Effect of biaxial strain in its plane on the electron affinity of Bi4Te3Se3 (single layer)

At which biaxial strain in its plane does the electron affinity of Bi4Te3Se3 (single layer) equal 4.793 eV, within 0.010 eV? The question is answered by PBE calculations in VASP 6.6.1. No settings other than 0, +0.75, +1.5 and +2.25 % are accessible to calculation.

A first calculation at +0.75 % gives a value of 4.887 eV. Since the value is too high and its dependence on the setting is not yet known, a further run is made at +2.25 %. It gives 5.077 eV. Drawing a straight line through the two latest results gives about +0.01 % for the target. The run is made at 0 %, the nearest available setting, and yields 4.788 eV. This result lies within the tolerance, and the search ended.